# Search for the strain along [001] under uniaxial stress at which RuAs (Pnma) reaches a target density of states near the Fermi level

Sought: the strain along [001] under uniaxial stress at which RuAs (Pnma) has a density of states near the Fermi level of 0.69 states/eV per atom, within 0.01 states/eV per atom. Calculated with r2SCAN in GPAW. The settings open to calculation are -3, -2, -1 and 0 %, and no others.

The first run, at -3 %, gives 0.90 states/eV per atom.
Run one, at the limit of the range, gave too high a value, which leaves the settings on one side. Of these, -1 % is next and yields 0.73 states/eV per atom.
The step moved toward the target but fell short. At 0 % the result is 0.69 states/eV per atom.
This meets the target within the tolerance. The search ends after three runs.